## The density of states near the Fermi level of FeNiPdPt (Pmmm) as a function of biaxial strain in the (010) plane

Problem: determine the biaxial strain in the (010) plane that gives FeNiPdPt (Pmmm) a density of states near the Fermi level of 0.793 states/eV per atom ± 0.004 states/eV per atom. Method: PBE, as run in SIESTA 5.4.2. Before these calculations, the structures had been relaxed with a different method, PBEsol. Only the settings -4.5, -3, -1.5 and 0 % can be computed.

The first run, at 0 %, gives 0.782 states/eV per atom.
An extreme setting was used first, and the value it produced is below the target. Because no setting lies further out, the search proceeds inward to -3 %, which gives 0.824 states/eV per atom.
Since the target falls between the values at -3 % and 0 %, the next run is at -1.5 %. It gives 0.794 states/eV per atom.
This is within the tolerance, so the search ends.
If the runs are interpolated, the setting that gives exactly 0.793 states/eV per atom is about -1.38 %.